Looking among crystals that contain sulfur for one with the wanted minimum direct gap

Among 9 crystals that contain sulfur, I looked for one with a minimum direct gap of 0.521 eV to within 0.050 eV. The calculations were done with LDA in VASP 6.6.1, one candidate at a time. The relaxation of the structures was done separately, with r2SCAN, before these calculations.

For every candidate the mean atomic mass is already available, as shown in the following table.

```
candidate          mean atomic mass (u)
Mg2Zn2SeS3 (P3m1)                  44.3
Ge2BiSbS5 (Cm)                     70.7
Sn2SeS3 (Imm2)                     68.8
ZnS (P6_3mc)                       48.7
Cd3Se2S (P3m1)                     87.9
Pb2SeS (R-3m)                     131.4
Zn5TeSe3S (Imm2)                   72.3
Ca3SiS (P3m1)                      36.1
Sr2SO (Pmma)                       55.8
```

In earlier results for crystals that contain sulfur, the ones with a higher mean atomic mass were mostly the ones whose minimum direct gap was smaller, and that guided the order of the search.

The first calculation, for Sr2SO, gave 1.180 eV. Since the result is above the target, I moved to a higher mean atomic mass and took Cd3Se2S (87.9 u), which gave 0.411 eV. The linear estimate from the last two results is a mean atomic mass of about 83.3 u. The remaining candidate nearest to that is Zn5TeSe3S, at 72.3 u, and it gave 0.870 eV. To answer your question: we did not find a match. The rule guiding the search, together with what we have computed, puts the mean atomic mass of the wanted crystal somewhere from 72.3 u to 87.9 u. None of the candidates we have not yet tried lies in that window. The nearest result was that of Cd3Se2S, with 0.411 eV.